At which biaxial strain in the (010) plane does the strain normal to the plane of ZrHf2TiN4 (Cm) come to 0.971 %, within 0.200 %? This was answered with PBE calculations in CP2K 2026.2. Runs were possible only at -3, -1.5, +1.5 and +3 %.

A first calculation at +3 % returned -1.803 %.

It is known that a crystal that is stretched in a plane usually gets thinner across it. Because the current value was too low, +1.5 % was chosen next. It gave -0.940 %.

A straight line through the two latest runs gave about -1.8 % for the target, so the next run was at -1.5 %, the closest available. It gave 1.030 %.

The result fell inside the tolerance, so no further runs were made. The search took three runs.

The runs were carried out in the following order.

```
strain (%)  normal strain (%)
3                      -1.803
1.5                    -0.940
-1.5                    1.030
```